Solution: tuning the band gap of Ga4In4Se7S (Pm) through the strain along [010] under uniaxial stress

I want the strain along [010] under uniaxial stress at which Ga4In4Se7S (Pm) has a band gap of 1.10 eV, to within 0.02 eV. To find it, I run r2SCAN+rVV10 calculations in VASP. I took the crystal structures from earlier relaxations with r2SCAN+D3(BJ). For the calculations, I am limited to -2.4, -1.2, 0, +1.2 and +2.4 %.

I start at +1.2 %, which gives 0.82 eV. Too low. I need a second run to see which way to move, and at -1.2 % I obtain 1.01 eV. The straight line through the last two runs crosses the target at about -2.3 %. I therefore calculate at -2.4 %, the nearest setting, which yields 1.10 eV. At -2.4 % I obtain 1.10 eV, which is close enough to 1.10 eV. The search took three runs.